On the biaxial strain in the (001) plane at which Cr4BC (I422) attains a set volume per atom

Target: a volume per atom of 8.848 Å³ for Cr4BC (I422), within 0.010 Å³, reached by adjusting the biaxial strain in the (001) plane. Each run is a MACE-MPA-0 calculation in MACE. Calculations are possible at -0.8, 0, +0.8 and +1.6 % and at no other setting.

First, 0 % is tried, giving 8.940 Å³. So far the result is too high. It is known that stretching a crystal usually gives it more volume. The next setting was therefore -0.8 %, which gave 8.852 Å³. The target of 8.848 Å³ is met within the tolerance. The search is complete after two runs.